**Setting the mean nearest-neighbour distance of NaBr (rock salt) by adjustment of the pressure**

For NaBr (rock salt), the aim is a mean nearest-neighbour distance of 2.79 Å, within 0.01 Å, and the quantity to be varied is the pressure. The calculations were carried out at the PET-OMAD-S level in UPET 0.3.1. Calculations are, however, available only at 0, 2, 4 and 6 GPa, so the answer must be drawn from these settings alone.

We begin at 0 GPa, which gives 2.97 Å. It is known that pressure usually brings the atoms closer together. As the result obtained so far is too high, the search moves accordingly to 2 GPa, where the value is 2.89 Å. A linear estimate from the last two points places the target near 4.5 GPa, so the next run is at 4 GPa, the closest setting available. It gives 2.83 Å. On a linear estimate, the target should be met at approximately 5.3 GPa. The closest setting on offer is 6 GPa, and there the result is 2.79 Å. This falls within the tolerance, and the search concludes after four runs.